### Locating the strain along [110] under uniaxial stress at which NaAu2 (cubic Laves) attains a required transverse strain

Using UPET 0.3.1 with PET-OMAD-S, we determined which strain along [110] under uniaxial stress brings the transverse strain of NaAu2 (cubic Laves) to -0.225 %, allowing a deviation of 0.050 %. Runs are available at -1.5, -0.75, +0.75 and +1.5 % and at no other settings.

The initial setting of +1.5 % results in -0.504 %. Given that a crystal that is stretched in one direction usually shrinks across it, and that the value found so far is too low, the search continues at -0.75 %. The result there is 0.251 %. From the last two runs, a linear estimate puts the target at approximately +0.67 %. At +0.75 %, the closest available setting, the value is -0.256 %. This lies within the tolerance, and the search ends here.